The task is to find the biaxial strain in its plane at which FeBr2 (single layer) has a mean nearest-neighbour distance of 2.5778 Å. A deviation of 0.0010 Å is allowed. Each run is a calculation with PBEsol, done in GPAW. The runs can be done at 0, +1, +2 and +3 %. No other settings are possible.

At +1 %, the first calculation gives 2.5861 Å. We have a value that is too high. It is known that stretching a crystal usually moves its atoms apart. This points to 0 % as the next setting. That run gives 2.5782 Å. This meets the target of 2.5778 Å within the tolerance. The search took two runs.